For MgZn4O5 (Cm), a lattice parameter a of 11.1185 Å is wanted, within 0.0500 Å. The share of Zn replaced by Cd that gives it is found from SevenNet-l3i5 calculations in SevenNet 0.13.0. Available settings: 0, 25, 50, 75 and 100 %. No other settings can be run.

The first run is made at 75 %. It gives 11.6765 Å. This result is too high. To find the direction, a second run is needed. At 100 %, it gives 11.8458 Å. The direction was wrong. A run on the other side, at 50 %, gives 11.4075 Å. By a linear estimate, about 17 % is needed. This is rounded to 25 %. There, 11.0989 Å is obtained. With this, the tolerance is met after four runs. No further runs are made.